## Adjusting biaxial strain in the (001) plane to reach a set density for GaAs (zinc blende)

Search over the biaxial strain in the (001) plane for GaAs (zinc blende), target density 5.21 g/cm³, tolerance 0.01 g/cm³. Method PBE, program VASP 6.6.1. Available settings for the runs: -2.4, -1.6, -0.8 and 0 %. No other values can be run.

At 0 % the first run gives 5.06 g/cm³. With the value too low, −0.8 % is taken next, since stretching a crystal usually lowers its density. Obtained: 5.11 g/cm³. The last two runs, joined by a straight line, put the target near −2.40 %. At −2.4 %, the nearest setting, the result is 5.21 g/cm³. The target was 5.21 g/cm³, and this result is within tolerance. Done.